The biaxial strain in the (10-10) plane is sought at which V2GaC (P6_3/mmc) has an in-plane stress of -5.2 GPa, to within 1.0 GPa. The in-plane stress is calculated with PBEsol using the unnamed plane-wave code. Calculations are available only at the following settings: -2.4, -1.2, +1.2 and +2.4 %.

Run 1 is made at -2.4 % and gives -10.7 GPa. It is known that more stretching needs more tensile stress. As the value was too low, the search moved to -1.2 %, and the result was -5.2 GPa. The deviation from the target is within the tolerance. The search therefore ends.